The question was which of 12 crystals that contain ruthenium has a density of 6.107 g/cm³, within 0.400 g/cm³. We calculated the density for one candidate at a time with PET-MAD-S 1.6 in UPET 0.3.1. For each candidate, the mean atomic mass was known beforehand:

| candidate | structure | mean atomic mass (u) |
|---|---|---|
| ZrVRu | P-62m | 81.08 |
| PtRu2W | Heusler | 145.26 |
| CoRuSi2 | P4/mmm | 54.04 |
| Ru3WN4 | P-3m1 | 67.88 |
| TiNbRu2O8 | P2/m | 39.24 |
| Ru2Mo2P3C | P3m1 | 62.37 |
| Nb2Ru | I4/mmm | 95.63 |
| Al6Cu2Ru | P-3m1 | 43.34 |
| AlRu | WC type | 64.03 |
| NbRuC | P-62m | 68.66 |
| PtRu | WC type | 148.07 |
| PtRu7 | Fmm2 | 112.82 |

We used a trend from earlier results for crystals that contain ruthenium: those with a higher mean atomic mass mostly have a higher density. The search began with Ru3WN4. Its density was 11.033 g/cm³. Since the result was too high, we chose TiNbRu2O8, with a lower mean atomic mass (39.24 u). Its result was 6.024 g/cm³. This was the crystal we were looking for, so the search ended after two runs.